The question was which of 9 crystals that contain magnesium reaches a band gap of 3.188 eV within 0.100 eV, and we answered it by calculating one candidate at a time with RPBE in SIESTA. The table below lists the formation energy of each candidate, as known from earlier calculations.

```
candidate          formation energy (eV/atom)
Mg3Cd (P6_3/mmc)                      −0.0828
MgO (P6_3/mmc)                        −2.6407
MgCd3 (P-6m2)                         −0.0336
MgAlInS4 (Imma)                       −0.9695
Mg2AlIn3S8 (R-3m)                     −0.8849
Mg2C2S3O3 (C2)                        −1.0334
Mg2Cd (Cmcm)                          −0.0958
Mg5Cd (P-62m)                         −0.0521
Mg3ZnCd2O6 (Cm)                       −1.8130
```

Since crystals that contain magnesium with a higher formation energy have mostly shown a smaller band gap in earlier results, the candidates are chosen with this in mind.

1. We started with MgCd3, which gives 0.000 eV.
2. The value is below the target, and the next candidate therefore has a lower formation energy. For Mg3ZnCd2O6, with −1.8130 eV/atom, the result is 1.294 eV.
3. Since the result is too low, we chose MgO, whose formation energy is lower at −2.6407 eV/atom, and obtained 3.157 eV.

The target, 3.188 eV, is thus matched within the tolerance, and the search ends with this crystal after three runs.